The band gap was to come to 1.867 eV, within 0.200 eV, for one of 12 crystals of space group R3. The candidates were calculated singly with LDA in SIESTA 5.4.2. Values of the volume per atom from earlier calculations are given below for all candidates.

```
candidate,volume per atom (Å³)
InBP2,19.354
Co3NiSi4,10.451
InBAs2,21.651
Al3Ga3WO12,9.362
KNaNb2O6,12.150
LiNb2AgO6,11.162
ZrHfTiTe6,27.117
Li7TaO6,8.901
KLiTa2O6,11.768
InBSb2,24.081
KLiNb2O6,11.830
ScAl2GaO6,9.324
```

The candidates were ordered using earlier results for crystals of space group R3: in those, a larger volume per atom mostly meant a smaller band gap. The search began with ZrHfTiTe6, which gave 0.000 eV. The result was too low. Next came InBAs2, with a smaller volume per atom of 21.651 Å³, which gave 0.000 eV. The value was below the target. A smaller volume per atom was needed, and KNaNb2O6, at 12.150 Å³, gave 2.013 eV. This was the crystal that was sought, and the search stopped after three runs.